We seek the biaxial strain in the (0001) plane for which the calculated strain normal to the plane of W2MoN3 (R3) equals -0.59 % within 0.10 %. All runs use PBEsol in VASP. Only the settings -1.6, -0.8, +0.8 and +1.6 % can be computed.

Starting at -0.8 %, the calculation gives 0.61 %. Result so far: too high. Physical basis for the next step: a crystal that is stretched in a plane usually gets thinner across it. Next setting: +0.8 %, giving -0.61 %.

This is within the tolerance, so the search ends. By interpolation, -0.59 % itself corresponds to about +0.774 %.